At which biaxial strain in the (001) plane does the band gap of W2MoSe3S3 (Cm) reach 0.760 eV? We allow a tolerance of 0.005 eV and find the answer with optB86b-vdW calculations in VASP. The atomic positions and cell shapes come from an earlier relaxation with PBE+D3(BJ). To answer this, we work with a short list of settings: -1.5, -0.75, 0, +0.75 and +1.5 %. No other settings can be used for the runs.

The first run, at -1.5 %, gives 0.855 eV.

A value that is too high at an extreme setting narrows the search a good deal: only the settings on one side are left. Following this, we move on to -0.75 %. The calculation gives 0.830 eV.

The last two runs define a straight line, and that line reaches the target near +1.35 %. The closest setting on offer is +1.5 %. It gives 0.761 eV.

We have reached 0.760 eV within the tolerance, and the search ends here.